# Choice of pressure to reach a specified effective electron mass for PH2SeC8F3 (P-1)

Using the unnamed code with HSE12, a series of runs is made to locate the pressure at which the effective electron mass of PH2SeC8F3 (P-1) matches 2.76 mₑ to within 0.06 mₑ. Note on method: the structures were relaxed with HSE06+D3 ahead of, and independently of, the calculations reported here. Only the settings 0, 1.5, 3 and 6 GPa are available for these runs.

The first run, at 0 GPa, gives 3.62 mₑ. Next is 3 GPa, which gives 2.74 mₑ. It was chosen because the first run, at an extreme of the range, gave a value above the target, so only one side of the range was left to search. The result is within tolerance, which concludes the search. Interpolation between the results puts the setting for exactly 2.76 mₑ at approximately 2.93 GPa.